To find the biaxial strain in the (001) plane that brings the product of resistivity and mean free path of Cu (fcc) to 6.473 ×10⁻¹⁶ Ω m² (within 0.006 ×10⁻¹⁶ Ω m²), I ran a series of PBEsol calculations with the unnamed code. The settings available are -1.6, -0.8, 0, +0.8 and +1.6 %. No other values can be run.

I started at 0 %, which gives 6.511 ×10⁻¹⁶ Ω m². Too high, but a single run doesn't show the trend. A second run at +1.6 % gives 6.569 ×10⁻¹⁶ Ω m². Drawing a straight line through the last two points puts the target near -1.05 %. The closest setting I can use is -0.8 %, and it gives 6.475 ×10⁻¹⁶ Ω m². That is within the tolerance, so the search stops here.